We're looking among 9 crystals that contain strontium for one with a band gap of 2.03 eV, give or take 0.05 eV. Each candidate is calculated with MS-PBEl in VASP 6.6.1, one after the other. We can start from what earlier calculations tell us, namely the volume per atom of each candidate:

```
candidate	structure	volume per atom (Å³)
BaSrLi2Bi2	P-3m1	31.933
SrMnTeO6	P312	13.906
SrBi2O6	P-31m	16.755
SrReTeO6	P312	15.331
NaSr2AuO4	P4/mmm	15.284
Sr2AgAuO4	C2/m	16.203
SrMoTeO6	P312	15.345
Sr2CuAuO4	C2/m	15.616
Sr2LiAuO4	P4/mmm	14.351
```

Earlier results for crystals that contain strontium show that those with a larger volume per atom mostly have a smaller band gap. That gives us a way to choose the next candidate. For the first run we take SrMoTeO6 and get 1.22 eV. Since that's too low, we look for a smaller volume per atom. For SrMnTeO6 the volume per atom is 13.906 Å³, and the result is 2.04 eV. Since the result is within the tolerance of the target value, this is the crystal we wanted.